# Finding the biaxial strain in the (0001) plane that gives HfSiC2 (R3m) the wanted in-plane stress

For HfSiC2 (R3m), we search for the biaxial strain in the (0001) plane that gives an in-plane stress of 7.288 GPa within 0.800 GPa, calculating each setting with PBEsol in VASP 6.6.1. Keep in mind that calculations are available only at -2.4, -1.2, +1.2 and +2.4 %, so the answer has to be one of these settings.

Starting at +1.2 %, we find 3.876 GPa. So far the result is too low. Recall that more stretching needs more tensile stress. Following that, we try +2.4 % next and obtain 7.353 GPa. That is close enough to the target of 7.288 GPa, and the search ends after two runs.